Sought is the pressure at which Hg4Sn2TeS5 (P3m1) has a mean nearest-neighbour distance of 2.804 Å (within 0.001 Å). Calculations with r2SCAN in VASP 6.6.1 are used for this. Only the settings 0, 0.5, 1 and 2 GPa can be used for the runs.

The search is started at 0 GPa, where 2.811 Å results. It is known that pressure usually brings the atoms closer together. With the current value too high, the search was therefore moved to 1 GPa, which gave 2.798 Å. A straight line through the last two runs reaches the target at about 0.54 GPa. The nearest available setting, 0.5 GPa, gives 2.804 Å. With this, the target of 2.804 Å is met within the tolerance, and the search is ended.

For reference, all runs are collected below in the order in which they were made.

| pressure (GPa) | mean nearest-neighbour distance (Å) |
|---|---|
| 0 | 2.811 |
| 1 | 2.798 |
| 0.5 | 2.804 |